The question here is at which biaxial strain in its plane the mean nearest-neighbour distance of BiSBr (single layer) reaches 2.8220 Å, within 0.0009 Å. I answered it with PBEsol calculations in GPAW. I could run the calculations only at the following settings: -1.5, -0.75, 0, +0.75 and +1.5 %.

The starting point was −1.5 %, where the value came out as 2.8113 Å. The last result was too low, and because stretching a crystal usually moves its atoms apart, the following run used −0.75 %. It returned 2.8189 Å.

Going further in the same direction, to 0 %, gave 2.8225 Å. Since this value lies within the tolerance, no further runs were needed, and the search took three runs in total.